Screening crystals that contain germanium for a given minimum direct gap

Using HSE06@PBE in GPAW, we calculate the minimum direct gap of 9 crystals that contain germanium one by one until a value of 2.2 eV, within 0.1 eV, is found. All structures used here were relaxed beforehand with rVV10.

The table below gives the known mean atomic mass for every candidate.

| candidate | structure | mean atomic mass (u) |
|---|---|---|
| GeTe | wurtzite | 100.1 |
| GeSnO2 | Cm | 55.8 |
| GeSnO2 | P4mm | 55.8 |
| Y2Ge2O5 | P-3m1 | 44.8 |
| Y2Ge2Te5 | P-3m1 | 106.8 |
| GeBi4Te7 | P-3m1 | 150.1 |
| HfZnGe2O5 | P3m1 | 52.1 |
| Ge3Sn5O8 | Cm | 58.7 |
| GeTe | rock salt | 100.1 |

The choice of candidates follows a trend from earlier results for crystals that contain germanium: a higher mean atomic mass mostly comes with a smaller minimum direct gap.

We start with Y2Ge2Te5, which gives 1.4 eV. This is below the target, so a crystal with a lower mean atomic mass is next: GeSnO2 (Cm), with 55.8 u. It gives 2.7 eV. The value is too high. We therefore turn to GeTe (wurtzite), whose mean atomic mass is higher at 100.1 u, and obtain 1.6 eV. Being below the target, the result calls for a lower mean atomic mass. The next candidate, Ge3Sn5O8 at 58.7 u, gives 2.2 eV. Ge3Sn5O8 meets the target with 2.2 eV, after four runs.